Pressure needed for a given lattice parameter a of ZnHgS2 (P3m1)

Which pressure gives ZnHgS2 (P3m1) a lattice parameter a of 3.9518 Å, within 0.0020 Å? Runs with Stillinger-Weber in LAMMPS are used to find it. Runs are available only at 0, 1, 2 and 3 GPa.

The search starts at 0 GPa. The result is 3.9973 Å. So far the result is too high. Because pressure usually shortens the lattice parameters, the search moved to 2 GPa. That run gave 3.9674 Å.

A straight line through the last two results meets the target near 3.0 GPa. The run at 3 GPa gives 3.9517 Å. This value lies close enough to the target of 3.9518 Å. The search is complete.